Search among crystals of four elements for a given minimum direct gap

Out of 12 crystals of four elements, I want one whose minimum direct gap comes to 4.8 eV within 0.2 eV. The calculations use HSE06@PBE in GPAW, and I do them for one candidate at a time. Structural relaxation was done separately, with r2SCAN, before the calculations reported here. The mean atomic mass is already known for every candidate and is listed below.

| candidate | structure | mean atomic mass (u) |
|---|---|---|
| MgHgTeSe | R3m | 108 |
| Y2ZnP2Br2 | R3m | 66 |
| La2YAlO6 | P4/mmm | 49 |
| Si2GeSnO8 | Imm2 | 31 |
| HfSi2SnO8 | Imm2 | 40 |
| K2GeSnCl6 | Pm | 48 |
| ZrIn2SnO6 | R32 | 54 |
| ZrSiGe2O8 | Cmmm | 33 |
| Zn2Pb3Se2S3 | Cm | 101 |
| TaNbAg2O6 | C2 | 59 |
| SrGeH2O4 | I-42d | 28 |
| Cs2Sn2BrCl5 | I4/mmm | 76 |

Earlier results for crystals of four elements show that those with a higher mean atomic mass mostly have a smaller minimum direct gap. This relation guides the choice among the candidates.

The first candidate is Cs2Sn2BrCl5, with a minimum direct gap of 1.1 eV. Below the target, so next comes Si2GeSnO8, whose mean atomic mass is lower at 31 u. It gives 4.6 eV. This crystal meets the criterion, so I stopped after two runs.